Target: a band gap of 3.54 eV, with a tolerance of 0.20 eV, from a pool of 10 crystals of two elements. We calculate candidates one by one with r2SCANh in VASP. Before these calculations, the structures had been relaxed with PBE.

For all candidates the mean atomic mass is known in advance:

```
candidate    structure  mean atomic mass (u)
HfO2            Pca2_1                 70.16
WO3             P6/mmm                 57.96
Si7Sn            P-43m                 39.41
InN           wurtzite                 64.41
SiO2          P4_2/mnm                 20.03
ScN           P6_3/mmc                 29.48
Cu2O             Pn-3m                 47.70
TiO2              C2/m                 26.62
ScN        zinc blende                 29.48
NaF          rock salt                 20.99
```

The choice follows a trend seen for crystals of two elements. Earlier results show that a higher mean atomic mass mostly comes with a smaller band gap. First up is InN, which gives 0.56 eV. Too low. We move to a lower mean atomic mass and take Cu2O, with 47.70 u, which gives 1.56 eV. That is too low, so the next pick has a lower mean atomic mass: ScN (zinc blende), at 29.48 u. It gives 3.53 eV. The search stops with this crystal, since it is the one we were looking for.